Identifying a crystal with a given elastic constant C33 among crystals of space group R-3m that contain hafnium

We sought to identify which of 16 crystals of space group R-3m that contain hafnium has an elastic constant C33 of 132 GPa, to within 4 GPa, by calculating the elastic constant C33 of one candidate at a time with PET-MAD-S 1.6 in UPET.

Earlier calculations provide the volume per atom of each candidate. These are collected in the following table.

```
candidate   volume per atom (Å³)
Hf5GeN8                     12.6
Hf5C2N3                     12.0
Hf3MoC4                     11.8
Zr2Hf2C3N                   12.6
Hf2GaC                      16.2
Zr4HfN5                     12.1
HfNb4C2N3                   11.2
Zr2Hf3N5                    11.8
YHf2                        25.1
HfV3N4                       9.4
Hf2Nb2CN3                   11.5
ZrHf3N4                     11.8
Zr3HfN4                     12.0
Hf2Mo3C5                    11.1
HfTa2Nb2C5                  11.4
Zr2HfTa2N5                  11.4
```

In previous work on crystals of space group R-3m that contain hafnium, crystals with a larger volume per atom were found for the most part to have a lower elastic constant C33. This observation informed the order in which candidates were examined. The first candidate, HfV3N4, gave an elastic constant C33 of 386 GPa. The result lies above the target. The next candidate, YHf2, has a larger volume per atom (25.1 Å³) and gave 135 GPa. This crystal thus satisfies the target of 132 GPa and concludes the search.